## A target longitudinal speed of sound: choosing among crystals of two elements

The task: among 12 crystals of two elements, find one with a longitudinal speed of sound of 5.7 km/s, within 0.1 km/s. Each candidate takes a PW91 calculation in SIESTA, run one after another. Each candidate's volume per atom is known from earlier calculations and is shown below.

| candidate | structure | volume per atom (Å³) |
|---|---|---|
| InN | zinc blende | 16.485 |
| KF | rock salt | 19.722 |
| Ge5C3 | P-43m | 15.111 |
| YS | rock salt | 21.172 |
| CdSe | wurtzite | 29.271 |
| SrI2 | fluorite | 43.633 |
| SiSn | zinc blende | 28.346 |
| SiSn | wurtzite | 28.317 |
| Mo3Si | Pm-3n | 14.912 |
| CdSe | zinc blende | 29.242 |
| MgTe | rock salt | 27.107 |
| MgTe | zinc blende | 34.878 |

We can use a trend from earlier results: in crystals of two elements, a larger volume per atom usually comes with a lower longitudinal speed of sound.

Candidate one is SrI2, and its longitudinal speed of sound is 2.8 km/s.

This lies below the target. A crystal with a smaller volume per atom comes next, namely YS (21.172 Å³), and the result is 5.7 km/s.

That is close enough to the target of 5.7 km/s, so this crystal is the answer.